The question is at which biaxial strain in the (0001) plane the volume per atom of VGaC2 (P3m1) reaches 12.848 Å³, within 0.020 Å³. Calculations with PBE in GPAW answer it. Runs are available only at -1, 0, +1 and +2 %.

The first run, at +1 %, gives 12.693 Å³. So far the result is too low. Because stretching a crystal usually gives it more volume, the search moved to +2 %. That run gave 12.842 Å³. This value lies close enough to the target of 12.848 Å³. The search is complete.